**Biaxial strain in the (001) plane as a handle on the volume per atom of TaNbCr4 (F-43m)**

Here's a search for the biaxial strain in the (001) plane at which TaNbCr4 (F-43m) has a volume per atom of 13.88 Å³ (tolerance 0.02 Å³). All runs are SevenNet-l3i5, done in SevenNet. Runs are limited to -2, -1, 0, +1 and +2 %, and no other settings are available.

Starting at 0 %, the result is 13.98 Å³.

The value so far is too high. Since stretching a crystal usually gives it more volume, the next setting to try is -1 %, which gave 13.89 Å³. Good enough, as it's inside the tolerance, and the search ends there.